The goal is a density of 3.74 g/cm³ for ScS (rock salt), give or take 0.03 g/cm³. The question is what share of S replaced by N gets there. We use PBEsol calculations in CP2K to find out. Runs were possible at a fixed set of settings only. These were 0, 33.3, 66.7 and 100 %.

We start at 33.3 %. The result is 3.90 g/cm³.

The result is above the target. We need a second point to learn the direction. At 66.7 %, we get 4.11 g/cm³.

Fitting a straight line to the last two runs gives about 8 %. So the next run is at 0 %. It gives 3.74 g/cm³.

The value is within the tolerance. No further runs are needed.